The aim is to find the biaxial strain in the (001) plane at which ZrTi3Si4 (Pm) has a density of 4.547 g/cm³, within 0.006 g/cm³. Method: PET-OMat-S in UPET 0.3.1. The search is limited to -0.75, 0, +0.75 and +1.5 %, as runs at other settings are not possible.

A run at +1.5 % yields 4.511 g/cm³. So far the result is too low. Because stretching a crystal usually lowers its density, the search moves to 0 %, which gives 4.589 g/cm³. The last two results, joined by a straight line, hit the target at about +0.81 %. A run at +0.75 %, the nearest setting, gives 4.550 g/cm³. This meets the target of 4.547 g/cm³ within the tolerance, and the search ends after three runs.